Calculations with PET-OMAD-S (UPET) were used to establish which pressure brings the maximum zone-centre phonon frequency without LO shift of CdSe (zinc blende) to 178.23 cm⁻¹, with a tolerance of 2.00 cm⁻¹. Runs are restricted to 0, 2, 4, 6 and 8 GPa.

A value of 166.68 cm⁻¹ is obtained in the first run, at 0 GPa. At the outermost setting the value already fell short of the target, which leaves settings on one side only. Of these, 2 GPa is run next, with a result of 178.12 cm⁻¹. With this value inside the tolerance, the search is complete.